**Finding the biaxial strain in the (0001) plane that gives Sc2AlInO6 (R3) a set strain normal to the plane**

Task: find the biaxial strain in the (0001) plane at which the strain normal to the plane of Sc2AlInO6 (R3) reaches 1.8 % within 0.2 %, using SevenNet-0 calculations in SevenNet 0.13.0. The calculations can be run at -2, -1, +1 and +2 % and at no other setting.

First, at +1 %, the result is −0.9 %. Because a crystal that is stretched in a plane usually gets thinner across it, a value that is too low calls for −1 %. Result: 1.0 %.

A straight line through the last two runs reaches the target near −1.8 %. The nearest available setting, −2 %, gives 1.9 %. This matches 1.8 % within the tolerance. The search ends after three runs.